Searching crystals of two elements for a chosen band gap

Which of these 12 crystals of two elements reaches a band gap of 1.3 eV? A miss of up to 0.1 eV is allowed. We compute the band gap of one candidate after another, using B3PW91 in VASP. The calculations used structures already relaxed with a different method, r2SCAN+D3(BJ).

The table below gives the known mean atomic mass of each candidate.

| candidate | structure | mean atomic mass (u) |
|---|---|---|
| BeTe | P-3m1 | 68.31 |
| BeS | P-3m1 | 20.54 |
| SiSe2 | CdI2 type | 62.01 |
| H4C5 | P2_1/c | 7.12 |
| WSe2 | R3m | 113.93 |
| BeSe | P-3m1 | 43.99 |
| WS2 | R3m | 82.65 |
| SiS2 | CdI2 type | 30.74 |
| SnO | Pmn2_1 | 67.35 |
| SiS2 | Ibam | 30.74 |
| SiTe2 | Ibam | 94.43 |
| SiO2 | CdI2 type | 20.03 |

Earlier work on crystals of two elements helps here. In those crystals, the band gap mostly falls as the mean atomic mass rises. So we pick candidates accordingly. SiSe2 comes first. Its band gap is 1.5 eV. This is above the target. Next comes BeTe, whose mean atomic mass is higher: 68.31 u. It gives 3.0 eV. The result for BeTe moved away from the target, against the rule of thumb. So the mean atomic mass is not all that counts. We carry on. A higher mean atomic mass should bring the value down. So we try WS2, at 82.65 u. The result is 2.0 eV. Drawing a straight line through the last two results suggests a mean atomic mass of about 92.69 u. Next is SiTe2, which comes nearest with 94.43 u. It returns 1.2 eV. The search ends here. This crystal is the one.